**Data on In2SeS (P-6m2): biaxial strain in the (0001) plane and the resulting minimum direct gap**

Runs with PBE0@PBE in GPAW 26.7.0 are used to find the biaxial strain in the (0001) plane at which In2SeS (P-6m2) has a minimum direct gap of 1.982 eV, to within 0.030 eV. All crystal structures were relaxed beforehand with PBE+D3(BJ). Calculations are available only at the following settings: -1.5, -0.75, 0, +0.75 and +1.5 %.

Starting at 0 %, the result is 1.850 eV. The value is too low. As a single run gives no direction, a second is made at −0.75 %, giving 1.997 eV. This value is acceptable, being within the tolerance, and the search concludes with two runs in all.